We looked for the strain along [100] under uniaxial stress at which the minimum direct gap of SnPbSeS (Amm2) comes to 0.98 eV, allowing a tolerance of 0.01 eV. Each run used r2SCAN+rVV10 in VASP. Bear in mind that we can only look at -3, -2, -1 and 0 %, since those are the settings for which runs can be done here.

A first calculation at 0 % yields 1.01 eV.

The first run sat at one end of the available settings and its value came out too high. That leaves only the settings on one side, so the next run uses -2 %, which gives 0.95 eV.

A straight-line estimate through the last two runs lands at about -1.0 %. Since -1 % is the nearest available setting, that was run next, giving 0.98 eV.

The search is finished: the result lies within the tolerance, reached in three runs.